# Identification of a crystal with a target density of states near the Fermi level among films that contain titanium

A crystal with a density of states near the Fermi level of 0.37 states/eV per atom, within 0.01 states/eV per atom, was searched for among 11 films that contain titanium. To this end, the density of states near the Fermi level was computed with VASP, using PBE, for one candidate at a time. Values of the mean nearest-neighbour distance are available from earlier calculations for all candidates and are collected in the following table.

```json
[
  {"candidate": "TiSi2(100)", "crystal structure": "Fddd", "film": "8.4 Å", "mean nearest-neighbour distance (Å)": 2.4861},
  {"candidate": "Zr2TiN3(001)", "crystal structure": "I4/mmm", "film": "20.3 Å", "mean nearest-neighbour distance (Å)": 2.1811},
  {"candidate": "ZrTiNi2Si4(100)", "crystal structure": "–", "film": "8 Å, Zr at the surface", "mean nearest-neighbour distance (Å)": 2.4123},
  {"candidate": "TiNb2CN2(110)", "crystal structure": "I4mm", "film": "6.6 Å", "mean nearest-neighbour distance (Å)": 2.1064},
  {"candidate": "TiTaSi4(010)", "crystal structure": "Amm2", "film": "7.1 Å", "mean nearest-neighbour distance (Å)": 2.4774},
  {"candidate": "TiGaSb(100)", "crystal structure": "Fdd2", "film": "4.0 Å", "mean nearest-neighbour distance (Å)": 2.6342},
  {"candidate": "TiVO4(010)", "crystal structure": "Cmmm", "film": "13.2 Å", "mean nearest-neighbour distance (Å)": 1.8770},
  {"candidate": "TiNbSi4(110)", "crystal structure": "F222", "film": "4.2 Å", "mean nearest-neighbour distance (Å)": 2.5019},
  {"candidate": "ZrTiC2(11-20)", "crystal structure": "R-3m", "film": "9.6 Å", "mean nearest-neighbour distance (Å)": 2.1258},
  {"candidate": "HfTiN2(11-20)", "crystal structure": "P-6m2", "film": "9.2 Å", "mean nearest-neighbour distance (Å)": 2.0951},
  {"candidate": "ZrTiN2(110)", "crystal structure": "P4/mmm", "film": "8.9 Å", "mean nearest-neighbour distance (Å)": 2.1297}
]
```

Earlier results for films that contain titanium show that those with a larger mean nearest-neighbour distance mostly have a higher density of states near the Fermi level. This trend was used to guide the choice of candidates. The calculation for ZrTiN2(110), chosen as the first candidate, yielded 0.50 states/eV per atom. A crystal with a smaller mean nearest-neighbour distance was required, since the result was too high. For TiVO4(010), with 1.8770 Å, the calculation yielded 0.37 states/eV per atom. This crystal is therefore the one that was sought, and the search was ended.